## Setting the density of Li2TaNbO6 (R3) by adjusting the pressure

We want the pressure at which Li2TaNbO6 (R3) has a density of 6.233 g/cm³, give or take 0.010 g/cm³, and find it with PBEsol in VASP 6.6.1. Only the settings 0, 1.5, 3, 4.5 and 6 GPa are available for runs.

The search begins with a run at 0 GPa, giving 6.062 g/cm³. The value so far is too low. Since pressure raises the density, the next run moves to 3 GPa, which gives 6.203 g/cm³. The direction was right but the step too short. A run further on, at 4.5 GPa, gives 6.270 g/cm³. Between the neighbouring settings 3 GPa and 4.5 GPa the result crosses 6.233 g/cm³, but neither run is within the tolerance, so no available setting will do. The closest result is 6.203 g/cm³, from 3 GPa. A linear estimate places the target at about 3.7 GPa.